The question is which of 8 crystals with the half-Heusler structure has a band gap of 3.138 eV, within 0.090 eV. I calculate the band gap with G0W0@PBEsol in VASP 6.6.1, one candidate at a time. All structures used here had already been relaxed with PBE. For each candidate I already have the mean atomic mass:

| candidate | mean atomic mass (u) |
|---|---|
| TiPtSi | 90 |
| ScAuSn | 120 |
| ZrCoAs | 75 |
| ZrCoBi | 120 |
| NaBeAs | 36 |
| HfNiSn | 119 |
| KNaO | 26 |
| KLiO | 21 |

Earlier results for crystals with the half-Heusler structure show that those with a higher mean atomic mass mostly have a smaller band gap. This relation guides the choice among the candidates.

I began with HfNiSn. Its band gap comes out as 0.857 eV.

That is too low, so the next candidate should have a lower mean atomic mass. I chose NaBeAs, whose mean atomic mass is 36 u. It gives 2.355 eV.

Since the result is below the target, I picked a crystal with a lower mean atomic mass: KLiO, at 21 u. It gives 3.853 eV.

Linear estimate from the last two results: a mean atomic mass of about 28 u. Nearest remaining candidate: KNaO, with 26 u. Result: 3.135 eV.

That matches the target of 3.138 eV, and the search ends after four runs.